# A crystal with the wanted density of states near the Fermi level among crystals of space group Cmm2

To find which of 11 crystals of space group Cmm2 reaches a density of states near the Fermi level of 0.69 states/eV per atom (within 0.02 states/eV per atom), I calculated candidates one after the other using PBE in CP2K 2026.2. Earlier calculations already give the volume per atom of every candidate, listed below.

| candidate | volume per atom (Å³) |
|---|---|
| Cu3AsSe2S2 | 20.7 |
| Si5Sn2Pb | 26.2 |
| TiTaWMo | 16.5 |
| In2B2SbP3 | 20.2 |
| Ta3NbWMo3 | 16.9 |
| Mo3Ge2PbC2 | 19.2 |
| NiWMo2 | 14.7 |
| Si3Ge2PbC2 | 17.5 |
| Ta3Ge2PbC2 | 20.4 |
| Zr3Ge2PbC2 | 22.8 |
| Hf3Ge2PbC2 | 22.4 |

To choose, I relied on what earlier results show for crystals of space group Cmm2: where the volume per atom is larger, the density of states near the Fermi level is mostly lower.

I started with Si3Ge2PbC2, which gave 0.30 states/eV per atom. With the result too low, NiWMo2 came next because of its smaller volume per atom (14.7 Å³). It gave 0.80 states/eV per atom. A straight line through the last two results puts the target at a volume per atom of about 15.3 Å³. Of the candidates left, TiTaWMo comes nearest (16.5 Å³), and it gave 1.12 states/eV per atom. The result for TiTaWMo moved away from the target, against the rule of thumb, so the volume per atom is clearly not all that counts. With the result too high, Ta3NbWMo3 came next because of its larger volume per atom (16.9 Å³). It gave 0.70 states/eV per atom. This one fits, and the search ended after four runs.